This section determines the biaxial strain in the (001) plane at which the strain normal to the plane of BaSrHf2O6 (Fm-3m) equals 0.716 % to within 0.100 %, using PET-OMAD-S calculations in UPET. The set of settings at which runs are possible is limited to -3, -1.5, +1.5 and +3 %.

The initial run is made at +3 % and yields −1.258 %. The current value is too low. It is known that a crystal that is stretched in a plane usually gets thinner across it. The search therefore moves to +1.5 %, which yields −0.659 %. From a linear estimate based on the last two runs, the target lies at about −1.9 %. The next run is therefore made at −1.5 %, the nearest available setting, and gives 0.713 %. This meets the target: at −1.5 % the value is 0.713 %, after three runs in total.